A target mean nearest-neighbour distance among crystals of space group I4_1/amd

Among 11 crystals of space group I4_1/amd, we look for a mean nearest-neighbour distance of 2.247 Å with a tolerance of 0.040 Å. The mean nearest-neighbour distance of each candidate is calculated with PET-OMAD-S in UPET 0.3.1, one at a time.

The table below lists the mean atomic mass of each candidate, which is already known.

| candidate | mean atomic mass (u) |
|---|---|
| NbAl | 59.9 |
| P2Se | 47.0 |
| Al | 27.0 |
| InCuSe2 | 84.1 |
| TaGaO4 | 52.4 |
| YTaO4 | 55.6 |
| SiSn2 | 88.5 |
| Sb2Se | 107.5 |
| HfNbO4 | 55.9 |
| ScAsO4 | 30.6 |
| YVO4 | 34.0 |

For crystals of space group I4_1/amd, earlier results give a useful rule: when the mean atomic mass is higher, the mean nearest-neighbour distance is mostly larger too. The choice below follows this rule.

Candidate 1 is SiSn2, with a calculated mean nearest-neighbour distance of 2.788 Å. To lower the result, we choose a lower mean atomic mass. The candidate HfNbO4 (55.9 u) gives 2.154 Å. Linear estimate: a mean atomic mass of about 60.7 u. Nearest candidate left: NbAl, with 59.9 u. Result: 2.763 Å. The search ends here without a match. From the results so far and the rule that guided the search, the wanted crystal should have a mean atomic mass between 55.9 u and 59.9 u. None of the untried candidates falls in that range. The closest result was that of HfNbO4, at 2.154 Å.